## Which biaxial strain in the (0001) plane brings Co3Cu4Pt (P3m1) to the desired volume per atom

For Co3Cu4Pt (P3m1), the aim was to find the biaxial strain in the (0001) plane at which the volume per atom reaches 12.56 Å³, to within 0.02 Å³. The calculations were made with MACE-MPA-0 in MACE 0.3.16. Please keep in mind that the runs are restricted to 0, +0.8, +1.6 and +2.4 %.

The starting point was 0 %, where the result was 12.29 Å³. It is known that stretching a crystal usually gives it more volume. As the value was too low, the next run used +0.8 %, and the result was 12.43 Å³. A linear estimate from the last two runs places the target at about +1.54 %. I ran the nearest available setting, +1.6 %, and obtained 12.57 Å³. As this is within the tolerance, no further runs were needed. The search took three runs in total.